For B8AsPN6 (Pmm2), the volume per atom depends on the pressure. The search seeks a volume per atom of 9.9 Å³, within 0.1 Å³. The calculations use VASP with PBE+D3(BJ). Calculations are available only at 0, 1.5, 3 and 4.5 GPa.

The search starts at 4.5 GPa. This gives 9.6 Å³. The result so far was too low. Since pressure lowers the volume per atom, the next run used 3 GPa. It gave 9.9 Å³. This is close enough to the target. The search took two runs in all.